Using PBEsol in the unnamed plane-wave code, we calculate the maximum zone-centre phonon frequency without LO shift of Li2BrCl (P3m1) at several values of the biaxial strain in the (0001) plane until it reaches 359.8 cm⁻¹, within 1.0 cm⁻¹. Calculations are available only at -1, 0, +1 and +2 %, so the answer has to be chosen from among these settings.

At 0 %, the first run gives a value of 368.7 cm⁻¹. Since the result is too high and a single point gives no direction, a second run at +2 % is needed. It yields 351.2 cm⁻¹. A linear estimate based on the last two runs gives about +1.0 %. The nearest possible setting, +1 %, yields 360.1 cm⁻¹. This meets the target of 359.8 cm⁻¹ within the tolerance, which ends the search.